Pressure as a means of fixing the lattice parameter a of AgAsSe2 (R-3m)

For AgAsSe2 (R-3m), the pressure is sought that gives a lattice parameter a of 3.855 Å, with a tolerance of 0.001 Å. All runs use r2SCAN+D3(BJ) in the unnamed code. Calculations can be carried out at the following settings only: 0, 0.5, 1, 1.5 and 2 GPa.

An initial run at 0 GPa returns 3.870 Å.

At this stage the result is too high, and pressure usually shortens the lattice parameters. Setting 0.5 GPa is therefore run next. It gives 3.863 Å.

On a linear estimate the target lies at about 1.07 GPa. Of the settings available, 1 GPa is nearest. It gives 3.856 Å.

That lies within the tolerance, and no further runs are needed.